The task is to find the biaxial strain in the (010) plane at which Ti2TaNbSi4 (Pmmm) has a mean nearest-neighbour distance of 2.569 Å, to within 0.004 Å. The answer is sought through PET-OMAD-S calculations in UPET. The available runs are limited to the settings -1.6, -0.8, 0, +0.8 and +1.6 %.

A first run at 0 % gives 2.560 Å.

The search has so far produced a value that is too low. Because stretching a crystal usually moves its atoms apart, it proceeds to +0.8 %, where the result is 2.581 Å. No available setting meets the target. Settings 0 % and +0.8 % are adjacent and bracket 2.569 Å, yet both miss it by more than the tolerance. The nearer result, 2.560 Å, comes from 0 %, and a straight line between the two results crosses the target at roughly +0.34 %.